Picking a crystal from crystals of the CsCl type by its maximum zone-centre phonon frequency without LO shift

Which of 10 crystals of the CsCl type had a maximum zone-centre phonon frequency without LO shift of 240.68 cm⁻¹, within 7.00 cm⁻¹? To find out, we calculated the maximum zone-centre phonon frequency without LO shift of one candidate at a time, using PET-OMAD-S in UPET.

The volume per atom of each candidate was already known from earlier calculations. We listed these values in the table below.

```
candidate	volume per atom (Å³)
LiHg	17.203
MgPd	15.536
HfCu	16.350
MgAu	17.230
LaCd	29.040
TaCu	14.614
TiMo	15.276
RuSi	12.305
CsCl	33.541
InPd	17.129
```

Our choice was guided by earlier results for crystals of the CsCl type. In those, a larger volume per atom had mostly come with a lower maximum zone-centre phonon frequency without LO shift. As the first candidate we took LaCd. The result was 99.47 cm⁻¹. We were below the target. Following the rule of thumb, we tried TiMo, whose volume per atom of 15.276 Å³ is smaller. The result was 272.66 cm⁻¹. From a linear estimate through the last two points, the target lay near a volume per atom of 17.818 Å³. The nearest candidate left was MgAu, with 17.230 Å³. Its result was 205.24 cm⁻¹. A straight line through the last two results put the target at a volume per atom of about 16.203 Å³. Of the candidates left, HfCu came nearest (16.350 Å³), and it gave 144.04 cm⁻¹. The result for HfCu moved away from the target, against the rule of thumb. So the volume per atom was not all that mattered. We continued the search. Since the value was too low, the next candidate needed a smaller volume per atom. We took MgPd (15.536 Å³), which gave 245.92 cm⁻¹. That was close enough, and we had found the crystal we were after.